I am searching for the strain along [100] under uniaxial stress that brings the minimum direct gap of AlIn3N4 (Pm) to 2.08 eV, within 0.01 eV. Each run is a PBE0@PBE calculation in GPAW. The crystal structures had been relaxed with r2SCAN before these calculations. The settings open to me are -2, -1, 0, +1 and +2 %, and nothing else.

The first run, at -1 %, gives 2.03 eV. Below target. One run is not enough to choose a direction, so next is +1 %, giving 1.92 eV. The last two runs, joined by a straight line, point to about -1.9 %. The closest I can take is -2 %, which gives 2.08 eV. Close enough to 2.08 eV. Search done.